# Finding the share of N replaced by B at which TaNb3N4 (Fmm2) reaches a wanted lattice parameter c

The task is to find the share of N replaced by B that brings the lattice parameter c of TaNb3N4 (Fmm2) to 10.36 Å within 0.01 Å. I use MACE-MPA-0 in MACE 0.3.16 for each run. For the calculations, I am limited to 0, 8.33, 12.5 and 25 %.

I start at 0 %, which gives 10.27 Å. Starting from the extreme setting gave a value that is too low, so I move inward to 8.33 %. The result is 10.32 Å. A linear estimate from the last two runs puts the target at about 15.0 %. I use the nearest setting, 12.5 %, and obtain 10.35 Å. This is within the tolerance, so the search ends here after three runs.